The biaxial strain in the (11-20) plane is varied until the calculated density of ZnSnO3 (R3c) comes within 0.008 g/cm³ of 6.759 g/cm³. All runs use PBEsol in VASP 6.6.1. Calculations can be carried out only at the following settings: -0.75, 0, +0.75 and +1.5 %.

Starting at +1.5 %, the calculation gives 6.700 g/cm³. At this stage the result was too low. It is known that stretching a crystal usually lowers its density. Accordingly, the search moved to 0 %, where the calculated value was 6.812 g/cm³.

A straight line through the last two runs reaches the target at about +0.71 %. The nearest available setting, +0.75 %, gives 6.755 g/cm³. This result lies within the tolerance, and the search ended.